WMo3Si8 (Immm): finding the biaxial strain in the (010) plane that gives the wanted density

The question here is which biaxial strain in the (010) plane brings the density of WMo3Si8 (Immm) to 7.02 g/cm³, within 0.01 g/cm³. I ran CHGNet 0.3.0 in the chgnet package to find it. The available runs cover 0, +0.5, +1 and +1.5 % and nothing in between.

Starting at +0.5 %, I obtain 7.05 g/cm³. At this point the value was too high, and it is known that stretching a crystal usually lowers its density. Following that, I tried +1.5 %, which gave 6.98 g/cm³. From a straight line through the last two runs I expect the target near +0.93 %, so I go to +1 %, the closest available. The result is 7.02 g/cm³. This lies close enough to the target of 7.02 g/cm³, and I stopped after three runs.